The task is to find, among 12 crystals that contain gallium, one with a transverse speed of sound of 3.042 km/s, to within 0.060 km/s. Each candidate needs its own PET-OMat-S calculation in UPET 0.3.1.

Here is the known mean atomic mass of each candidate.

| candidate | mean atomic mass (u) |
|---|---|
| Sr2GaBiO6 (Fm-3m) | 54.99 |
| GaTlBi2 (P3m1) | 173.02 |
| AlGaSbN (Pmm2) | 58.12 |
| LaZn2GaAs (P4/nmm) | 82.86 |
| Al2GaIn3As6 (Pm) | 76.47 |
| Ga2Ni3Sn2 (C2/m) | 78.99 |
| ZnCr4Ga (P4/nmm) | 57.18 |
| TiGa2Ag (P-6m2) | 73.80 |
| AlGa4As5 (R3m) | 68.05 |
| Al3Ga3As2PN3 (P31m) | 42.75 |
| Ga6AsP5 (C222) | 54.01 |
| Ga2AsP (Pmn2_1) | 61.34 |

Earlier results for crystals that contain gallium show that a higher mean atomic mass mostly goes with a lower transverse speed of sound. We use this to choose the next candidate. First you compute GaTlBi2 and get 1.320 km/s. Too low, so you choose LaZn2GaAs, whose mean atomic mass is lower at 82.86 u. The calculation gives 1.815 km/s. To raise the value, you take Al3Ga3As2PN3, with a lower mean atomic mass (42.75 u), and obtain 3.281 km/s. A straight line through the last two results puts the target at a mean atomic mass of about 49.29 u. Of the candidates left, Ga6AsP5 comes nearest with 54.01 u, and it gives 3.359 km/s. With Ga6AsP5, the value moves the wrong way. The mean atomic mass does not tell the whole story, so you keep searching. To bring the value down, you take TiGa2Ag, with a higher mean atomic mass (73.80 u), and obtain 2.669 km/s. From a linear estimate, the target sits at a mean atomic mass of about 63.10 u. Ga2AsP, with 61.34 u, is the nearest candidate left and gives 3.080 km/s. The value is close enough to 3.042 km/s, so this crystal is the answer.